## Target ionisation energy among films with (111) faces

The search covers 9 films with (111) faces, with a target ionisation energy of 8.54 eV and a tolerance of 0.10 eV. The ionisation energy of one candidate at a time is calculated with r2SCAN in VASP 6.6.1.

Earlier calculations give the following values of band gap for the candidates.

```
candidate      crystal structure                             film  band gap (eV)
CdF2(111)               fluorite                            6.2 Å          3.976
Si3F(111)                      –  9 Å, H-capped, F at the surface          1.104
Mg2Ge(111)          antifluorite                            7.4 Å          1.015
C(111)                   diamond                 12.3 Å, H-capped          3.125
K2Te(111)           antifluorite                            4.8 Å          2.459
Rb2TeCl6(111)              Fm-3m                           12.2 Å          2.870
Mg2Sn(111)          antifluorite                           11.8 Å          0.481
Cs2PtI6(111)               Fm-3m                            6.5 Å          1.240
K2PtBr6(111)               Fm-3m                            5.8 Å          1.823
```

In earlier results for films with (111) faces, the ionisation energy is mostly higher when the band gap is larger. This relation is used to select the next candidate.

First, K2PtBr6(111) is calculated. Its ionisation energy is 6.57 eV. With the result too low, the search turns to a larger band gap. C(111), with 3.125 eV, gives 3.53 eV. The result for C(111) moved away from the target, contrary to the working rule, so the band gap does not determine the outcome alone. The search continues. With the result too low, the search turns to a larger band gap. CdF2(111), with 3.976 eV, gives 8.60 eV. The result agrees with the target of 8.54 eV within the tolerance. The search ends with this crystal.